Search over biaxial strain in the (001) plane for a target density of V (bcc)

The density of V (bcc) was to be brought to 6.498 g/cm³, within 0.006 g/cm³, by choice of the biaxial strain in the (001) plane. The runs used PBEsol in the unnamed plane-wave code. No runs were possible between or beyond the listed settings, which were -1, -0.5, 0, +0.5 and +1 %.

At 0 %, the first run gave 6.528 g/cm³. The next setting, +1 %, was chosen on the side indicated by the fact that stretching a crystal usually lowers its density, as the value so far was too high. It gave 6.473 g/cm³.

The last two runs, joined by a straight line, met the target near +0.55 %. The next run used +0.5 %, as near as was available, and gave 6.501 g/cm³. With this the target was reached within the tolerance. The search took three runs in total.

The runs were made in the following order.

| strain (%) | density (g/cm³) |
|---|---|
| 0 | 6.528 |
| 1 | 6.473 |
| 0.5 | 6.501 |